Dependence of the mean nearest-neighbour distance of ReWO6 (P4/mmm) on pressure

This section determines the pressure required for ReWO6 (P4/mmm) to reach a mean nearest-neighbour distance of 1.870 Å within 0.001 Å. All runs were performed in SIESTA at the PBE level. Only the settings 0, 3, 6, 9 and 12 GPa can be used for the runs.

Starting at 0 GPa gave 1.890 Å. As the result is too high and pressure usually brings the atoms closer together, the search was moved accordingly. With 6 GPa, 1.876 Å was obtained. A linear estimate from the last two results places the target near 8.6 GPa. The closest available setting is 9 GPa, which gave 1.870 Å. This is within the tolerance of the target, and the search was ended after three runs.